The question was at which pressure the lattice parameter a of MgSn5O6 (Cm) reached 9.994 Å, within 0.040 Å. We answered it with r2SCAN+D3(BJ) calculations in VASP 6.6.1. Runs were possible only at 0, 3, 6 and 9 GPa.

At 6 GPa, the first run gave 10.156 Å.

Pressure usually shortens the lattice parameters. The value so far was too high, so this fixed the side to search. We ran 9 GPa and obtained 9.977 Å. This lay within the tolerance of the target, so we stopped.